## Al (fcc): finding the right pressure for a target change in volume per atom

At which pressure does the change in volume per atom of Al (fcc) come to -1.97 %, give or take 0.30 %? We answer this with r2SCAN+D4 runs in VASP. The available settings are limited to 1.5, 3, 4.5 and 6 GPa, and the answer must be sought among these.

Starting point 4.5 GPa, result -4.14 %. Too low so far. To see which direction helps, a second run at 1.5 GPa: -1.49 %. Target is somewhere between 1.5 GPa and 4.5 GPa. A run at 3 GPa, between the two, gives -2.86 %. Neither 1.5 GPa nor 3 GPa gets within the tolerance of the target, although -1.97 % lies between their results and the two settings are neighbours. The nearer one is 1.5 GPa, with -1.49 %. A straight line through both results crosses -1.97 % at about 2.0 GPa.